# Dependence of the mean nearest-neighbour distance of TiNbCo4 (F-43m) on the biaxial strain in the (111) plane

For TiNbCo4 (F-43m), the biaxial strain in the (111) plane is varied until the calculated mean nearest-neighbour distance equals 2.446 Å within 0.001 Å. All runs use PBEsol in GPAW 26.7.0. Calculations are available only at the settings 0, +1.2, +2.4 and +3.6 %.

Starting at 0 %, the calculation produces 2.463 Å.

First run: extreme setting, value too high. Only the settings on one side remain, so +1.2 % comes next. Result: 2.457 Å.

From the last two runs, a linear estimate puts the target at roughly +3.4 %. At +3.6 %, the nearest setting available, the result is 2.446 Å.

This is close enough to the target of 2.446 Å, and the search stops.